At what biaxial strain in the (111) plane is the density of AlP (zinc blende) equal to 2.316 g/cm³, within 0.005 g/cm³? PBEsol calculations in GPAW 26.7.0 give the answer. Calculations can be done at -1.6, -0.8, 0, +0.8 and +1.6 % and at no other setting.

First run: 0 %, result 2.343 g/cm³. So far the result is too high. Because stretching a crystal usually lowers its density, the search moves to +1.6 %, which gives 2.290 g/cm³. A straight line through the two latest runs points to about +0.82 %. The run at +0.8 %, closest to it, gives 2.317 g/cm³. Close enough to the target. Search finished after three runs.